The density of HfRu (CsCl type) should come to 13.751 g/cm³, within 0.020 g/cm³. The biaxial strain in the (110) plane that achieves this is sought with MACE-MPA-0 in MACE 0.3.16. Runs are possible only at -3, -2, -1 and 0 %.

Run one: −3 %, giving 14.062 g/cm³. So far the result is too high, and stretching a crystal usually lowers its density. That points to −2 %, which gives 13.903 g/cm³. By a linear estimate, the target lies near −1.0 %. The next run uses the nearest setting, −1 %, and returns 13.747 g/cm³. Here the search ends, since the result is within the tolerance.